For NaAg3I4 (P-43m), the biaxial strain in the (001) plane is sought at which the strain normal to the plane comes to 2.534 % within 0.300 %. The runs use PBEsol in SIESTA 5.4.2. Calculations are available only at the following settings: -1.5, -0.75, +0.75 and +1.5 %.

The search begins at +1.5 %, with a result of -2.640 %. The value so far is too low. Since a crystal that is stretched in a plane usually gets thinner across it, the next run uses -0.75 %, which gives 1.305 %.

A linear estimate from the last two runs points to about -1.45 %. The closest setting available is -1.5 %, which gives 2.579 %. The target of 2.534 % is thus met within the tolerance, and the search stops here.

The table lists each of these runs in sequence.

| strain (%) | normal strain (%) |
|---|---|
| 1.5 | -2.640 |
| -0.75 | 1.305 |
| -1.5 | 2.579 |